At what biaxial strain in the (110) plane does the Poisson's ratio of CdTe (zinc blende) reach 0.3480, within 0.0006? This is determined by calculations with PBEsol in Quantum ESPRESSO. The runs are restricted to the settings -1.5, -1, -0.5 and 0 %. Intermediate values cannot be computed.

The initial run at -0.5 % gives a value of 0.3525. The value is too high, but a single run does not indicate the direction. A second run at 0 % gives 0.3484. This value meets the tolerance, and no further runs are needed.